**On the biaxial strain in the (0001) plane required for a given volume per atom in WSeS (P6_3mc)**

The aim is to find the biaxial strain in the (0001) plane at which WSeS (P6_3mc) has a volume per atom of 17.340 Å³, to within 0.050 Å³. Calculations were carried out with PET-OMAD-S+D3(BJ) in UPET. The available settings are limited to -2, -1, 0, +1 and +2 %.

At 0 %, the initial calculation yields 17.605 Å³. The result up to this point is too high. Given that stretching a crystal usually gives it more volume, the setting -1 % is taken next, and it gives 17.332 Å³.

This result is close enough to the target, within the stated tolerance, and the search ends at this point. An interpolation between the runs places the exact target of 17.340 Å³ near -0.97 %.